### Locating a desired maximum zone-centre phonon frequency without LO shift among crystals of space group R-3

This search covered 14 crystals of space group R-3 and sought a maximum zone-centre phonon frequency without LO shift of 664.8 cm⁻¹, within 50.0 cm⁻¹. Each candidate was calculated individually with PET-OMat-S using UPET 0.3.1. For each candidate, the volume per atom had been obtained in earlier calculations. These values are shown below.

```
candidate     volume per atom (Å³)
RbAlC2O6                    12.631
NiCu5Sn6                    18.986
Sr2LaFeO6                   14.388
Hf3CN                       14.358
CsAlC2O6                    13.547
LiAlC2O6                     9.014
CdCoC2S6                    17.287
Y3Ag4                       23.433
Ti2AlFeO6                   10.705
KAlC2O6                     11.875
Ba2Zr2Ge3O12                12.767
Ta3Ni4                      13.966
Li2VBiS6                    20.145
NbAl10Mo                    15.842
```

Earlier results for crystals of space group R-3 showed that those with a larger volume per atom mostly had a lower maximum zone-centre phonon frequency without LO shift. This trend guided the choice of candidates.

The calculation for Y3Ag4, the first candidate, yielded 155.6 cm⁻¹.

This result was too low, so a crystal with a smaller volume per atom was taken next: NiCu5Sn6, with 18.986 Å³, gave 222.2 cm⁻¹.

The value lay below the target, and the search moved to a smaller volume per atom. The candidate NbAl10Mo, with a volume per atom of 15.842 Å³, gave 376.4 cm⁻¹.

Drawing a straight line through the last two results gave an estimated volume per atom of about 9.962 Å³. The closest remaining candidate was Ti2AlFeO6, with 10.705 Å³, which gave 671.7 cm⁻¹.

The result met the target of 664.8 cm⁻¹ within the tolerance, and this crystal was taken as the one sought.